The biaxial strain in the (0001) plane giving a volume per atom of 15.25 Å³ ± 0.01 Å³ for Ge3Bi2O9 (P6_3/m) is sought. Runs are made with PET-OMat-S+D3(BJ) in UPET 0.3.1. No settings other than 0, +0.5, +1 and +1.5 % can be run.

A first run at 0 % gives 15.08 Å³.

The value so far is too low. Since stretching a crystal usually gives it more volume, the next setting was taken on the side this indicates: +1 %, which gave 15.25 Å³.

This falls within the tolerance, so no further settings were tried.